Finding the pressure that gives Sc (hcp) a chosen linear thermal expansion coefficient at 300 K

For Sc (hcp), the question is at which pressure the linear thermal expansion coefficient at 300 K reaches 5.60 ×10⁻⁶/K, within 0.20 ×10⁻⁶/K. Calculations with PBEsol in Quantum ESPRESSO answer it one run at a time. The calculations can only be carried out at a fixed set of settings, namely 0, 2, 4 and 6 GPa.

At 0 GPa, the starting point, the result is 8.91 ×10⁻⁶/K. The first run already used a setting at one end of the available range, and its result came out too high. That leaves only settings on one side to try, so the next run uses 4 GPa. It gives 6.25 ×10⁻⁶/K.

Continuing in the same direction, to 6 GPa, gives 5.20 ×10⁻⁶/K, since the previous step had not gone far enough. The target of 5.60 ×10⁻⁶/K falls in the gap between two neighbouring settings, 4 GPa and 6 GPa. Both results stay outside the tolerance, so no setting qualifies. The best available is 6 GPa, giving 5.20 ×10⁻⁶/K, while a straight-line estimate between the two points to about 5.2 GPa.